The aim is to find which of 13 crystals of space group Pmc2_1 has a Debye temperature of 360 K, within 7 K. The Debye temperature is calculated for one candidate at a time with MACE-MPA-0 in MACE.

For each candidate, the volume per atom is already known from earlier calculations and is shown in the table.

```
candidate,volume per atom (Å³)
HfMoO5,18.33
ZrIr2MoSi2,15.12
NiIrSiGe,14.09
Pd2SiGe,15.52
Ni2SiGe,12.87
CoPtSiGe,14.18
ZrHfSiC,14.45
HfVO4,18.89
NiPtSiGe,14.44
Pt2SiGe,15.96
MgZnSnO4,11.91
SrSc2ZrO6,12.59
LuNbO4,12.22
```

Among crystals of space group Pmc2_1, a larger volume per atom has mostly gone together with a lower Debye temperature in earlier results, and the choice was made accordingly.

The first candidate is NiPtSiGe, with a Debye temperature of 341 K. The value is under the target. Next is NiIrSiGe, whose volume per atom is smaller, at 14.09 Å³. The result is 355 K. This crystal is therefore the one that was looked for.